**Search for the biaxial strain in the (111) plane that gives Sr (bcc) a target strain normal to the plane**

The question is at which biaxial strain in the (111) plane the strain normal to the plane of Sr (bcc) reaches 0.438 %, within 0.040 %. Calculations with r2SCAN in GPAW answer it. The set of accessible settings is limited to -1.5, -0.75, +0.75 and +1.5 %.

The first run is made at +1.5 %. It gives -0.421 %.
The current value is too low. It is known that a crystal that is stretched in a plane usually gets thinner across it. The next setting is chosen on that basis. The run uses -0.75 %. It gives 0.206 %.
By a straight line through the last two points, the target lies near -1.58 %. -1.5 % is the nearest setting available. It yields 0.418 %.
The tolerance is met. The search concludes with three runs in total.